Screening crystals that contain tellurium for their elastic constant C13

We look among 11 crystals that contain tellurium for one with an elastic constant C13 of 36.03 GPa, within 1.00 GPa. The elastic constant C13 is calculated with PET-OMat-S in UPET 0.3.1, one candidate after another.

The table below lists the volume per atom of each candidate, as known from earlier calculations.

```
candidate      structure  volume per atom (Å³)
ZrTe           NiAs type                  24.1
NaLiHg2Te2         P-3m1                  28.1
Cd6HgTe7             R3m                  36.5
MnFePb4Te2Se4       P3m1                  27.5
Al2TeSe4            I4/m                  28.6
Be4CdTe5           I-4m2                  25.1
ZnCd2Te3           I-4m2                  34.0
ZrPdTe4            P-3m1                  28.5
Ga2InCuTe4         I-42m                  33.1
CrAgTe2            P-3m1                  24.1
BeCd2Te2Se         I-4m2                  29.3
```

To guide the choice, we rely on earlier results for crystals that contain tellurium: in these, a larger volume per atom is mostly found together with a lower elastic constant C13.

1. Our first calculation is for ZnCd2Te3, and the result is 30.61 GPa.
2. The result lies below the target, and we therefore turn to a crystal with a smaller volume per atom: Ga2InCuTe4, whose volume per atom is 33.1 Å³. It gives 27.46 GPa.
3. Here the rule of thumb fails, since Ga2InCuTe4 lies further from the target than before. Other factors besides the volume per atom play a part, and the search continues. To raise the value, the next candidate is BeCd2Te2Se, with a smaller volume per atom, namely 29.3 Å³. Its result is 36.24 GPa.

The result agrees with the target within the tolerance, so the search ends with this crystal.